The strain along [0001] under uniaxial stress required for a given Fermi velocity of GeSn2C (P3m1)

The aim is to establish the strain along [0001] under uniaxial stress for which the Fermi velocity of GeSn2C (P3m1) lies within 0.01 ×10⁵ m/s of 3.73 ×10⁵ m/s. To this end, runs at several settings were made with PBE in VASP 6.6.1. Only the settings -1, 0, +1 and +2 % are accessible to calculation.

At 0 %, the starting point, the result is 3.81 ×10⁵ m/s. As the result is too high and its dependence on the setting is not yet known, a second run is carried out at +2 %. The value obtained is 4.00 ×10⁵ m/s. A linear estimate from the last two results places the target near −0.8 %. The run is therefore made at −1 %, the closest setting available, and yields 3.73 ×10⁵ m/s. This value lies within the tolerance, so no further runs are needed.

A complete list of the runs, arranged in the order in which they were made, is given below.

```
strain (%),mean Fermi velocity (×10⁵ m/s)
0,3.81
2,4.00
-1,3.73
```